### Candidate search for a given work function among films with (0001) faces

Among 15 films with (0001) faces, one with a work function of 3.432 eV ± 0.050 eV is sought. Each candidate is calculated in turn, using PBEsol in VASP. For each candidate, the mean nearest-neighbour distance is already available from earlier calculations. Values are listed below.

| candidate | crystal structure | film | mean nearest-neighbour distance (Å) |
|---|---|---|---|
| Sb(0001) | R-3m | 18.4 Å | 2.926 |
| Te(0001) | P3_221 | 4.0 Å | 2.597 |
| Ir3W(0001) | P6_3/mmc | 11.0 Å | 2.639 |
| SnBi(0001) | – | 8 Å, Sn at the surface | 2.957 |
| Ni(0001) | hcp | 14.1 Å | 2.436 |
| CoIr2(0001) | CdI2 type | 6.4 Å | 2.537 |
| Cu(0001) | hcp | 16.6 Å | 2.514 |
| FeCo(0001) | – | 8 Å, Fe at the surface | 2.439 |
| Sc(0001) | hcp | 5.1 Å | 3.010 |
| Zr3CN(0001) | R-3 | 15.8 Å | 2.212 |
| Cu3Sn(0001) | – | 8 Å, Sn at the surface | 2.600 |
| CdAg3(0001) | P6_3/mmc | 7.1 Å | 2.896 |
| Co3Mo(0001) | P6_3/mmc | 8.1 Å | 2.425 |
| Rh(0001) | hcp | 8.8 Å | 2.635 |
| ZnAg3(0001) | P6_3/mmc | 11.6 Å | 2.802 |

Among films with (0001) faces, a larger mean nearest-neighbour distance mostly goes with a smaller work function, according to earlier results. The search uses this.

Cu3Sn(0001) is calculated first: 4.532 eV.

Too high. Next is Sc(0001), with the larger mean nearest-neighbour distance of 3.010 Å, giving 3.417 eV.

With a target of 3.432 eV, this crystal meets the criterion, and no further crystals are needed.